Among 9 crystals of space group Cm, one with a shear modulus of 22 GPa is sought. The tolerance is 1 GPa. Candidates are calculated one after the other with GFN1-xTB in tblite 0.8.0.

For each candidate, the mean nearest-neighbour distance is known from previous calculations. The table collects these values.

| candidate | mean nearest-neighbour distance (Å) |
|---|---|
| AlGa4InAs2P4 | 2.416 |
| Si3Ge4Sn3 | 2.509 |
| Si5Ge2Sn2C | 2.262 |
| Si6GeSnC8 | 1.931 |
| In4AsP3 | 2.586 |
| Ga5InP6 | 2.439 |
| Al2GaIn2P5 | 2.424 |
| AlGa3In2AsP5 | 2.429 |
| Ga8SbP7 | 2.446 |

Among crystals of space group Cm, a larger mean nearest-neighbour distance mostly goes with a lower shear modulus. Earlier results show this. The choice of candidate follows from it.

Al2GaIn2P5 is calculated first. Its shear modulus is 33 GPa.

This lies above the target. The search moves to a larger mean nearest-neighbour distance. The candidate is Si3Ge4Sn3 (2.509 Å), and it gives 28 GPa.

The result is above the target. So a crystal with a larger mean nearest-neighbour distance comes next: In4AsP3, at 2.586 Å. It yields 22 GPa.

This crystal is the one sought. The search ends.